### A crystal with a chosen Debye temperature among crystals that contain boron

I ask which of 8 crystals that contain boron has a Debye temperature of 412.0 K, within 20.0 K, and calculate the Debye temperature for one candidate at a time with r2SCAN in the unnamed code.

The following table collects the mean nearest-neighbour distances of the candidates, taken from earlier calculations.

```
candidate	mean nearest-neighbour distance (Å)
CaB6 (Pm-3m)	1.87
B4PN3 (P-43m)	1.67
ThRu3B2 (P6/mmm)	2.36
Ti2AlB (P6_3/mmc)	2.37
ZrHfSiB (P4/mmm)	2.56
VWB4 (Pmma)	1.93
GaBO3 (R-3c)	1.50
Co2B (antifluorite)	2.09
```

For crystals that contain boron, earlier results show that a lower Debye temperature mostly comes with a larger mean nearest-neighbour distance. This guides my choice among the candidates.

I start with ThRu3B2 and obtain 433.2 K. To bring the value down I take Ti2AlB, whose mean nearest-neighbour distance of 2.37 Å is larger. It yields 626.6 K. With Ti2AlB the value moved the wrong way, which shows that mean nearest-neighbour distance is not the only factor. I carry on. Since the result lies above the target, I choose a candidate with a larger mean nearest-neighbour distance. It is ZrHfSiB (2.56 Å), and the result is 405.5 K. With this result the crystal matches the target, and I stop.